This section describes a search among 12 crystals that contain germanium for one whose band gap equals 0.30 eV, within 0.07 eV. Each candidate is calculated individually with AM05 in Quantum ESPRESSO. The atomic positions and cell parameters were fixed at the result of a preceding relaxation with PBE.

The known values of mean atomic mass for the candidates are given below.

\begin{tabular}{lrr}
\hline
candidate & structure & mean atomic mass (u) \\
\hline
Si5Ge6Sn & Cm & 57.91 \\
HfGeO4 & P-4m2 & 52.52 \\
Si2Ge3SnN8 & Pm & 36.06 \\
Zr3Si2GeN8 & Pm & 36.75 \\
SiGeSn2O8 & I-4 & 38.84 \\
PdPtSiGe & Pm & 100.55 \\
ZrGe & Pnma & 81.93 \\
Ge7Se5S2 & Immm & 69.10 \\
ZrTiGe2 & Pmn2\_1 & 71.09 \\
Pt4Si3Ge & Pm & 117.15 \\
ZrHfGe2O6 & P4/mmm & 51.10 \\
Si4Ge5Sn & I-4m2 & 59.42 \\
\hline
\end{tabular}

Earlier results for crystals that contain germanium show that those with a higher mean atomic mass mostly have a smaller band gap. This relation is used to guide the choice of candidates.

The search begins with Pt4Si3Ge. Its band gap is calculated to be 0.00 eV. Since the result falls short of the target, the next candidate should have a lower mean atomic mass. PdPtSiGe, at 100.55 u, is selected and yields 0.00 eV. This is too low, so a crystal with a lower mean atomic mass is chosen next: ZrGe, with a mean atomic mass of 81.93 u. It gives 0.00 eV. The value lies below the target. The search therefore moves to ZrTiGe2, whose mean atomic mass of 71.09 u is lower, and obtains 0.00 eV. As the result is too low, a candidate with a lower mean atomic mass is taken next. For Si4Ge5Sn (59.42 u), the calculation gives 0.24 eV. This crystal is therefore the one sought, and the search ends after five runs.